We sought the strain along [001] under uniaxial stress at which the band gap of HfSi5N8 (I-4) reaches 3.327 eV, within 0.001 eV, using PBEsol calculations in SIESTA. Within this study, runs can be made at -1.6, -0.8, 0, +0.8 and +1.6 % and at no other setting.

The first run, at 0 %, gives 3.298 eV.

To establish a direction after this too-low value, we calculated at +1.6 %, obtaining 3.242 eV.

From a straight line through the two most recent points, the target lies at roughly -0.83 %. At -0.8 %, the closest setting available, we obtain 3.324 eV.

Because the previous step did not go far enough, the next run was at -1.6 %. It gives 3.327 eV.

This lies within the tolerance, and the search for 3.327 eV ended after four runs.

All calculations from this search appear in the following table, in the order in which they were run.

| strain (%) | band gap (eV) |
|---|---|
| 0 | 3.298 |
| 1.6 | 3.242 |
| -0.8 | 3.324 |
| -1.6 | 3.327 |